Search among crystals of space group P4/nmm for a specified volume per atom

This section describes a search among 13 crystals of space group P4/nmm for a volume per atom of 25.798 Å³ (tolerance 0.600 Å³). Candidates were calculated sequentially with r2SCAN in VASP 6.6.1.

The following table gives the known mean atomic mass for every candidate.

\begin{tabular}{lr}
\hline
candidate & mean atomic mass (u) \\
\hline
NaMnBi & 95.64 \\
LaTiAlPbO6 & 51.70 \\
HgPbSe & 162.25 \\
MgHgBi & 144.62 \\
LaYN2 & 63.96 \\
WSe3 & 105.19 \\
MgCuP & 39.61 \\
SrHBr & 56.18 \\
Be2CdGe2 & 55.14 \\
NbPdGe & 90.65 \\
NaAgSe & 69.94 \\
TiHg & 124.23 \\
SrPd2Sb2 & 108.80 \\
\hline
\end{tabular}

Among crystals of space group P4/nmm, a higher mean atomic mass has in earlier results mostly gone with a larger volume per atom. The selection of candidates was guided accordingly. We began with WSe3, obtaining a volume per atom of 34.918 Å³. The value lies above the target. The next candidate, LaTiAlPbO6, has a lower mean atomic mass of 51.70 u and yields 11.568 Å³. From the last two results, a linear estimate gives a mean atomic mass of approximately 84.30 u. Among the candidates not yet calculated, NbPdGe (90.65 u) is nearest, and its value is 16.705 Å³. The value lies below the target. The next candidate, NaMnBi, has a higher mean atomic mass of 95.64 u and yields 26.193 Å³. This crystal meets the requirement, and no further candidates were examined.